# Screening of crystals of space group Cm for minimum direct gap

Which of 11 crystals of space group Cm has a minimum direct gap of 2.5 eV, within 0.1 eV? The minimum direct gap is calculated for one candidate at a time with AM05 in Quantum ESPRESSO. The crystal structures were relaxed beforehand with PBE.

The table lists the known mean atomic mass of every candidate.

| candidate | mean atomic mass (u) |
|---|---|
| ScAlO3 | 24.0 |
| AlGa3O6 | 33.2 |
| Al2GaAs2P | 50.8 |
| Mg3ZnO4 | 25.3 |
| Si5Ge6Sn | 57.9 |
| Al4As3P | 45.5 |
| Tl6SbAsO6 | 108.5 |
| Tl6BiSbO6 | 118.1 |
| Mg3ZnSe4 | 56.8 |
| Ga4As3P | 66.8 |
| Sc2AlGa3N6 | 34.2 |

For crystals of space group Cm, earlier results indicate that the minimum direct gap mostly falls as the mean atomic mass rises: a higher mean atomic mass usually means a smaller minimum direct gap. This informs the selection.

The first calculation, of Al2GaAs2P, yields 1.5 eV. To raise the result, ScAlO3, with a lower mean atomic mass of 24.0 u, is calculated next: 4.1 eV. From the last two results, a linear estimate gives a mean atomic mass of about 40.5 u. The closest candidate left is Al4As3P (45.5 u), which gives 1.7 eV. A straight line through the last two results puts the target at a mean atomic mass of about 38.3 u. Of those left, Sc2AlGa3N6 comes nearest (34.2 u) and gives 1.9 eV. Since the value is too low, Mg3ZnO4 follows, with its lower mean atomic mass of 25.3 u. The result is 2.5 eV. It is thus the crystal sought, found after five runs.